I sought the biaxial strain in the (001) plane at which the density of In3Cu2Ag5 (Pm) reaches 8.88 g/cm³ within 0.02 g/cm³, using MACE-MPA-0 calculations in MACE 0.3.16. Calculations can be carried out only at the following settings: -3, -1.5, 0, +1.5 and +3 %.

The initial calculation at 0 % resulted in 8.71 g/cm³. Given that stretching a crystal usually lowers its density, and that the value so far was too low, the appropriate next setting was -3 %. At this setting I found 8.87 g/cm³. With this value inside the tolerance, I stopped the search after two runs in total.